# How the pressure controls the lattice parameter b of HfNb3Si4 (Pmmm)

The target is a lattice parameter b of 4.54 Å for HfNb3Si4 (Pmmm), with a tolerance of 0.01 Å. The setting to be varied is the pressure. All runs use PBEsol in VASP. Only the settings 0, 4, 8, 12 and 16 GPa can be computed. Values between them are not available.

The first setting is 0 GPa. It gives 4.64 Å. So far the result is too high. It is known that pressure usually shortens the lattice parameters. The search therefore moves to 8 GPa. The value there is 4.54 Å. The target is reached at 8 GPa, with 4.54 Å. In total, two runs were needed.